The aim was to find the biaxial strain in the (0001) plane at which the density of Mo2Si5C7 (R3m) came to 4.44 g/cm³, within 0.01 g/cm³. The runs used PET-OMAD-S in UPET 0.3.1. Only a fixed set of settings was available for the simulations: 0, +1, +2 and +3 %.

The initial run was made at 0 % and gave 4.51 g/cm³. With the current value too high, the search drew on a basic fact: stretching a crystal usually lowers its density. Following it, the next run was made at +1 % and gave 4.44 g/cm³. That was close enough to 4.44 g/cm³, and the search ended after two runs.